Using r2SCAN in VASP 6.6.1, I calculated the minimum direct gap for one candidate at a time, to find which of 13 crystals that contain sulfur reaches 0.401 eV within 0.100 eV. The calculations used crystal structures that had previously been relaxed with r2SCAN+D3(BJ). Below is the mean atomic mass of every candidate, which did not need to be calculated:

```
candidate   structure  mean atomic mass (u)
SF6             Im-3m                    21
Sn2SeS3            Cm                    69
Hf2Se3S          P3m1                   104
Ga4In4Se7S       P3m1                    83
Hf2TiS6         P-3m1                    66
Sc2Te2S            Cm                    75
GeS2           P3_121                    46
Pd3P2S8         P-3m1                    49
GaIn3Te2S2       P3m1                    92
W2Mo2Te5S3         Pm                   108
Hf4TiSe8S2       P3m1                    97
Cd2SO4           P2/c                    46
W4TeSe6S           Cm                   114
```

In earlier results for crystals that contain sulfur, the mean atomic masses and minimum direct gaps mostly move in opposite directions, a higher mean atomic mass going with a smaller minimum direct gap. I used this when choosing among the candidates. The first candidate was GeS2, for which the minimum direct gap came out as 2.358 eV. That is too high, so I took a crystal with a higher mean atomic mass next: Sc2Te2S, with a mean atomic mass of 75 u. It gave 0.352 eV. This is the crystal I was looking for, so the search ends here.